### Screening crystals of space group C2/c for mean nearest-neighbour distance

The task is to find a crystal with a mean nearest-neighbour distance of 2.5287 Å, within 0.0300 Å, among 10 crystals of space group C2/c. The mean nearest-neighbour distance of each candidate is computed separately with PBEsol in VASP. For all candidates, the mean atomic mass is available beforehand:

```
candidate  mean atomic mass (u)
GaCuW2O8                     52
Na3BSe3                      45
Cd2HgF6                      60
VPO5                         23
Au2GeO2                     100
CaSn2O5                      45
YIn2N3                       60
AgSe                         93
Sc2Te3                       95
TiGe2O6                      32
```

Among crystals of space group C2/c, a higher mean atomic mass mostly goes with a larger mean nearest-neighbour distance, according to earlier results. The search uses this rule.

Start with TiGe2O6. The result is 1.7608 Å.

The result falls short of the target. We therefore choose AgSe, whose mean atomic mass is higher (93 u), and obtain 2.5291 Å.

Since this agrees with the target 2.5287 Å, the crystal sought has been found.